At which biaxial strain in the (001) plane does AlGaNi6 (P4/mmm) have a density of 8.362 g/cm³? A deviation of up to 0.020 g/cm³ is accepted. The search uses PBEsol calculations run in VASP. No runs can be made at settings other than -3, -1.5, 0, +1.5 and +3 %.

The first run is made at -1.5 %. It gives 8.614 g/cm³. Status: the value is too high. Known relation: stretching a crystal usually lowers its density. Next setting: 0 %. Result: 8.516 g/cm³. Drawing a straight line through the last two runs puts the target at about +2.4 %. The run is made at +3 %, as close as possible. It gives 8.367 g/cm³. This matches the target of 8.362 g/cm³ closely enough. The search ends.

Every run described above appears in the next table. The order matches the order of the calculations.

| strain (%) | density (g/cm³) |
|---|---|
| -1.5 | 8.614 |
| 0 | 8.516 |
| 3 | 8.367 |